I looked for the share of Al replaced by Sc at which AlGaO3 (Cm) has a mean nearest-neighbour distance of 1.8258 Å, allowing 0.0040 Å either way, using PBEsol in the unnamed plane-wave code. Runs are possible only at the following settings: 0, 25, 50, 75 and 100 %.

The starting point was 100 %, where the result was 1.9204 Å.

With the extreme setting of the first run giving too high a result, every remaining candidate lay on a single side of it. Of these, 75 % was tried next, and the calculation returned 1.8753 Å.

Drawing a straight line through the last two results, one arrives at about 48 %. The closest setting available is 50 %, and it gave 1.8561 Å.

A linear estimate based on the last two runs gives about 11 %, so I took the nearest available setting, 0 %. It gave 1.8264 Å.

As this is within the tolerance, no further runs were needed. The search took four runs in total.